Finding the biaxial strain in the (001) plane that gives Ti3Al5 (Pmmm) a prescribed density

At what biaxial strain in the (001) plane does the density of Ti3Al5 (Pmmm) come to 3.52 g/cm³? A result within 0.01 g/cm³ is accepted, and each run is made with MACE-MPA-0 in MACE. Calculations can be carried out at the following settings only: -1.5, 0, +1.5 and +3 %.

The first run, at 0 %, gives 3.62 g/cm³.
It is known that stretching a crystal usually lowers its density. With the current value too high, the setting is therefore moved to +3 %, and 3.53 g/cm³ is obtained.
The target of 3.52 g/cm³ is thus met within the tolerance, and the search is complete after two runs.